You want to know what pressure brings the minimum direct gap of Sc2O3 (R-3c) to 4.41 eV, give or take 0.01 eV. I find out with PBE in Quantum ESPRESSO 7.5. For the structures, I rely on relaxations done with PBEsol before the present calculations. The available runs cover 0, 2, 4 and 6 GPa, with nothing in between.

My first run is at 0 GPa. It gives 4.34 eV. A value below the target came from the very first run, which used an extreme setting. Only the settings on the opposite side are left, and 4 GPa is tried next, giving 4.41 eV. It falls within the tolerance, which ends the search after two runs.